At which biaxial strain in the (001) plane does the in-plane stress of Cs2SnPbCl6 (P4/mmm) come to 0.640 GPa, within 0.100 GPa? Calculations with PET-MAD-S 1.6+D3(BJ), carried out in UPET, are used to answer this. A run may be performed at each of the settings -2, -1, +1 and +2 %, but at no other setting.

The first run, at -2 %, gives -1.424 GPa.

The result so far is too low, and since more stretching needs more tensile stress, the setting +1 % is the appropriate next step. It gives 0.575 GPa.

This lies within the tolerance of the target value, and no further runs are needed.